Which of 12 crystals that contain gallium has a band gap of 1.6 eV, within 0.1 eV? The band gap is calculated with LMBJ in VASP, one candidate at a time. The geometries used here were relaxed in advance with r2SCAN.

The mean atomic mass of each candidate is known in advance, as the table shows:

```
candidate          mean atomic mass (u)
GaInCu2S4 (I-42m)                    55
GaAlSb2 (Pmn2_1)                     85
GaAlN2 (Pmn2_1)                      31
AlGaTe2 (I4/mcm)                     88
Ga3In2N5 (I-4m2)                     51
GaInAu2S4 (I-42m)                    88
AlGaSe2 (I4/mcm)                     64
GaSb (wurtzite)                      96
GaInAg2S4 (I-42m)                    66
AlGa2AsP2 (Imm2)                     51
AlGaInP3 (Imm2)                      51
GaAlAs2 (Pmn2_1)                     62
```

The choice of candidates draws on a trend seen in crystals that contain gallium. There, a higher mean atomic mass mostly goes with a smaller band gap.

1. The first calculation is for GaAlN2. It yields 4.1 eV.
2. That is too high, so the next candidate should have a higher mean atomic mass. The choice is GaAlSb2, whose mean atomic mass is 85 u. It gives 1.0 eV.
3. This is below the target. A candidate with a lower mean atomic mass should help, and GaInAg2S4 has one, at 66 u. Its result is 1.6 eV.

That makes this crystal the answer. It took three runs to find it.